For TaVC2 (P-6m2), the strain along [0001] under uniaxial stress is sought at which the volume per atom equals 10.20 Å³ to within 0.01 Å³. The runs use PBE in Quantum ESPRESSO 7.5. Calculations can be done at -1, 0, +1 and +2 % and at no other setting.

At 0 %, the first run gives 10.12 Å³. It is known that stretching a crystal usually gives it more volume. With the current value too low, the search continues at +1 %, which yields 10.16 Å³. A straight line through the two latest results crosses the target near +2.0 %. The closest available setting is +2 %, and it yields 10.20 Å³. This is within the tolerance, and the search ends.